One candidate at a time, PBE+D3 calculations in VASP are used to find which of 10 crystals that contain bismuth reaches a minimum direct gap of 1.14 eV, to within 0.04 eV. Relaxation of the structures had been done with PBE+D3(BJ) in advance.

Already available for all candidates is the mean atomic mass:

```
candidate	mean atomic mass (u)
CuBiSCl2 (Cmcm)	75.10
Bi4S3O3 (C2)	98.01
BiSbS3 (Cm)	85.38
Bi4Te5Se (Pm)	155.29
HgBiO2 (C2/m)	110.39
BiSbS3 (C2/m)	85.38
BiSbSe3 (Cm)	113.53
BiSbTe2Se (R3m)	132.98
Bi4BrCl3O4 (Amm2)	90.51
Bi2Te3 (R-3m)	160.15
```

The selection was guided by earlier results for crystals that contain bismuth, according to which those with a higher mean atomic mass mostly have a smaller minimum direct gap. Bi4BrCl3O4 is calculated first: 2.53 eV. Since the result is too high, Bi2Te3 follows, its mean atomic mass being higher at 160.15 u. It gives 0.24 eV. Linear estimate: mean atomic mass about 132.78 u. The closest remaining candidate is BiSbTe2Se, at 132.98 u. Result: 0.21 eV. Contrary to expectation, BiSbTe2Se lies further from the target. So the mean atomic mass alone does not decide the outcome, and the search goes on. To raise the value, Bi4S3O3 is calculated (mean atomic mass 98.01 u, lower): 1.20 eV. Too high. Next is HgBiO2, whose mean atomic mass is higher (110.39 u). Result: 1.15 eV. With this result the search ends, since this crystal is the one being looked for.